# The biaxial strain in the (0001) plane that gives ZnGeO3 (R-3) a chosen density

At what biaxial strain in the (0001) plane does ZnGeO3 (R-3) have a density of 6.14 g/cm³, within 0.02 g/cm³? PBEsol runs in the unnamed plane-wave code are used to find out. The available settings are -2.4, -1.2, 0, +1.2 and +2.4 %, and nothing in between can be run.

A first calculation at 0 % returns 6.24 g/cm³. Current value: too high. It is known that stretching a crystal usually lowers its density. Accordingly, +2.4 % comes next and gives 6.05 g/cm³. By a linear estimate, the target lies near +1.3 %. The next run uses the nearest setting, +1.2 %, and returns 6.14 g/cm³. That is within the tolerance of the target, so the search ends.